The volume per atom of Li2PtOsO6 (R-3) was to be brought to 10.05 Å³, within 0.02 Å³, by choosing the biaxial strain in the (0001) plane. Each run used PBE in VASP. Runs were possible only at -3, -2, -1 and 0 %.

The first run, at −2 %, gave 9.96 Å³. The value so far was too low. Since stretching a crystal usually gives it more volume, the next run used −1 %, which gave 10.06 Å³. The tolerance was met at this point, and the search for 10.05 Å³ was complete. By interpolation, the exact target of 10.05 Å³ lay at about −1.10 %.